Finding a crystal of the desired shear modulus among crystals of space group Fm-3m

Calculations with MACE-MPA-0+D3(BJ) in MACE were made one candidate at a time to find which of 12 crystals of space group Fm-3m had a shear modulus of 72 GPa, with a tolerance of 2 GPa.

The table below lists the formation energy of the candidates, taken from earlier calculations.

| candidate | formation energy (eV/atom) |
|---|---|
| SrMgTi2O6 | -3.04 |
| Sr2TiSnO6 | -2.94 |
| Ba2TiSiO6 | -3.08 |
| Sr2SnPbO6 | -2.16 |
| SrCaSn2O6 | -2.41 |
| Ba2YbSbO6 | -2.66 |
| RbLiTa2O6 | -2.76 |
| Sr2HfPbO6 | -2.74 |
| BaTi2PbO6 | -2.92 |
| TiSnPb2O6 | -2.06 |
| HfTiPb2O6 | -2.63 |
| Ba2TiSnO6 | -2.89 |

In choosing among the candidates, use was made of earlier results for crystals of space group Fm-3m: those with a higher formation energy had mostly shown a lower shear modulus. The search began with Ba2TiSnO6, which gave 100 GPa. Since the result was too high, the search moved to HfTiPb2O6, a crystal with a higher formation energy of -2.63 eV/atom. Its value was 72 GPa. This crystal matched the target, and the search was complete after two runs.